## Tuning the volume per atom of K2BiSbO6 (R3) through the biaxial strain in the (10-10) plane

The task is to find the biaxial strain in the (10-10) plane at which K2BiSbO6 (R3) has a volume per atom of 16.85 Å³, within 0.05 Å³. Calculations with MACE-MPA-0, run in MACE, provide the answer. The available runs cover -4.5, -3, -1.5 and 0 % and nothing in between.

The first run, at −3 %, gives 16.21 Å³.

So far the result is too low, and stretching a crystal usually gives it more volume. That points the search toward 0 %, where the value becomes 16.86 Å³.

With the target reached within the tolerance, no further runs are needed. In total the search took two runs.